Here we search for the biaxial strain in the (100) plane that gives Co3NiSi8 (C2/m) a mean nearest-neighbour distance of 2.3019 Å, to within 0.0007 Å. The calculations are done with r2SCAN, using the unnamed code. We cannot choose any setting we like here. The only ones we can run are -1.5, 0, +1.5 and +3 %.

The first run, at 0 %, gives 2.2948 Å.

At this point the result is too low. Here a basic fact helps us: stretching a crystal usually moves its atoms apart. Following it, we choose +3 % for the next run and obtain 2.3023 Å.

Because this is within the tolerance, the search is finished after two runs.

Interpolating between our results, we find that the value would be exactly 2.3019 Å at about +2.84 %.